At what share of Sn replaced by Si does the lattice parameter b of GeSn (Pmma) come to 3.9754 Å, within 0.0200 Å? Calculations with LDA in CP2K 2026.2 provide the answer. I could run the calculations only at the following settings: 0, 25, 50, 75 and 100 %.

The first run, at 25 %, gave 4.1594 Å. The value was too high. Since one run alone does not indicate the direction, a second run followed at 0 %, giving 4.2580 Å. A straight line through the last two runs reaches the target at about 72 %. The nearest available setting is 75 %, and it gave 3.9709 Å. With this value inside the tolerance, I ended the search, having made three runs.